At which share of Cd replaced by Ca does the band gap of ZnCd3O4 (P-43m) reach 1.5 eV, within 0.1 eV? I answer this with PBE calculations in GPAW 26.7.0. The settings I can compute are limited to 0, 33.3, 66.7 and 100 %.

Starting at 33.3 %, I get 0.9 eV.
The value falls short of the target. With only one run I cannot tell which way to go, so I try 0 %, which gives 0.0 eV.
Fitting a straight line to the last two runs, I expect the target near 55 %. The run at 66.7 %, the nearest option, gives 1.5 eV.
That is within the tolerance, so the search ends here.

For reference, I give the full list of runs in the order in which they were carried out.

| share replaced (%) | band gap (eV) |
|---|---|
| 33.3 | 0.9 |
| 0 | 0.0 |
| 66.7 | 1.5 |